Which biaxial strain in the (0001) plane gives InSb (wurtzite) the required strain normal to the plane

We search for the biaxial strain in the (0001) plane that brings the strain normal to the plane of InSb (wurtzite) to 0.65 % within 0.10 %, using PET-OMAD-S in UPET 0.3.1. The available runs cover -2, -1, +1 and +2 % and no settings in between.

The search begins at +1 %, which gives -0.69 %.

The current result is too low, and a crystal that is stretched in a plane usually gets thinner across it. The search therefore tries -2 % next and obtains 1.29 %.

The straight line through the two latest runs hits the target at about -1.0 %. We take -1 %, the nearest setting, and obtain 0.69 %.

That result meets the tolerance, and the search ends after three runs.